Ionisation energy screening across films that contain gallium

Sought: a crystal, out of 10 films that contain gallium, whose ionisation energy is within 0.1 eV of 5.0 eV. Method: WC. Program: GPAW. One candidate per run. The crystal structures were relaxed beforehand with PBE.

The band gap of each candidate, known from earlier calculations, is listed below.

```
candidate,crystal structure,film,band gap (eV)
GaP(10-10),wurtzite,10.1 Å,1.413
Ga3AlN4(11-20),P3m1,6.4 Å,1.964
Ga3In2P5(100),Imm2,8.0 Å,1.407
Ga3SbAsP(100),Imm2,8.2 Å,0.615
GaInSbAs(11-20),R3m,4.4 Å,1.328
AlGaO3(100),C2/m,11.8 Å,2.848
GaIn2SbP2(11-20),P3m1,6.4 Å,0.495
GaAs(110),zinc blende,16.3 Å,0.710
Ga2SbAs(11-20),R3m,6.4 Å,0.178
GaAlN2(11-20),R3m,6.3 Å,1.980
```

In earlier results for films that contain gallium, band gap and ionisation energy mostly rise together, with a larger band gap corresponding to a higher ionisation energy. Candidates are chosen accordingly.

First, AlGaO3(100) is calculated, giving 7.0 eV.

The result is too high. GaIn2SbP2(11-20), with a smaller band gap of 0.495 eV, follows and gives 5.1 eV.

This meets the target within the tolerance, and the search among the crystals ends here.